Using PET-OMat-S in UPET 0.3.1, we look for the biaxial strain in the (0001) plane at which Mn2TeSe (P-6m2) has a mean nearest-neighbour distance of 2.727 Å, give or take 0.002 Å. We can only run the calculation at -1.6, -0.8, 0, +0.8 and +1.6 %.

The first run, at 0 %, gives 2.740 Å. With the value too high at this point, the physics helps: stretching a crystal usually moves its atoms apart. Following that, the next setting is -0.8 %, which gave 2.727 Å. That is inside the tolerance for a target of 2.727 Å, so we stop after two runs.